# A search among crystals that contain indium for a target Young's modulus

Among 15 crystals that contain indium, one with a Young's modulus of 80.12 GPa within 8.00 GPa is sought. Candidates are calculated one after the other with PBEsol using VASP 6.6.1. The formation energy of each candidate is known from earlier calculations and is listed in the following table.

```
candidate  structure  formation energy (eV/atom)
In3AsP2         P3m1                     −0.1946
YScInN3         P3m1                     −1.2427
RbInSe2         R-3m                     −0.8278
InAlSb2        P-4m2                     −0.0858
Y2InN3          Immm                     −1.2005
InAs            Pa-3                     −0.1055
In4SbAs3       P-43m                     −0.1471
Ga2InSb2P      I-4m2                     −0.1038
AlGa2InP4      P-42m                     −0.3788
YIn2Cu3O6       C2/m                     −1.5865
GaInTeS       Pmn2_1                     −0.3609
InAgI2        I4/mcm                     −0.4561
Zn2InCuS4      I-42m                     −0.6590
GaIn2Bi2P      I-4m2                      0.0205
Sc2GaInO6         Cm                     −2.6341
```

As earlier results for crystals that contain indium show, those with a higher formation energy mostly have a lower Young's modulus, and this relationship informs the order in which candidates are examined.

1. As the first candidate, YScInN3 is calculated, yielding a Young's modulus of 268.44 GPa.
2. Since the result exceeds the target, the next candidate is chosen with a higher formation energy. This is GaIn2Bi2P, with a formation energy of 0.0205 eV/atom, and its calculation yields 50.71 GPa.
3. A linear estimate from the last two results puts the target near a formation energy of −0.1501 eV/atom. The closest remaining candidate is In4SbAs3 (−0.1471 eV/atom), which yields 62.56 GPa.
4. The straight line defined by the last two results reaches the target at a formation energy of approximately −0.3955 eV/atom. The next calculation is therefore made for AlGa2InP4, whose formation energy of −0.3788 eV/atom is closest, and gives 111.95 GPa.
5. Linear estimation from the two latest results indicates a formation energy of about −0.2295 eV/atom. Of those remaining, In3AsP2 (−0.1946 eV/atom) is the nearest, and it gives 78.47 GPa.

As this value is within the tolerance of the target, the search is concluded, and this crystal is the one sought.